Among 9 crystals of space group P-3m1 that contain antimony, the search looks for a density of 6.091 g/cm³, within 0.070 g/cm³. Each candidate receives its own calculation with PBEsol in GPAW.

The following table lists the mean atomic mass of each candidate, which is already known.

| candidate | mean atomic mass (u) |
|---|---|
| Hg3Sb2 | 169.1 |
| CaZn2Sb2 | 82.9 |
| CaCd2Sb2 | 101.7 |
| SrSn2Sb2 | 113.7 |
| Ba2NbSbTe6 | 125.5 |
| SrCd2Sb2 | 111.2 |
| BaCd2Sb2 | 121.1 |
| Ba2NbSbS6 | 68.2 |
| CaBe2Sb2 | 60.3 |

Among crystals of space group P-3m1 that contain antimony, a higher mean atomic mass mostly goes with a higher density, according to earlier results. The search uses this to choose candidates.

1. Hg3Sb2 comes first and gives 10.573 g/cm³.
2. The result exceeds the target. The search moves to a lower mean atomic mass and takes CaZn2Sb2 (82.9 u), which gives 5.574 g/cm³.
3. A straight line through the last two results puts the target at a mean atomic mass of about 91.8 u. Among the remaining candidates, CaCd2Sb2 comes nearest (101.7 u) and gives 6.091 g/cm³.

With this match, the search concludes after three runs.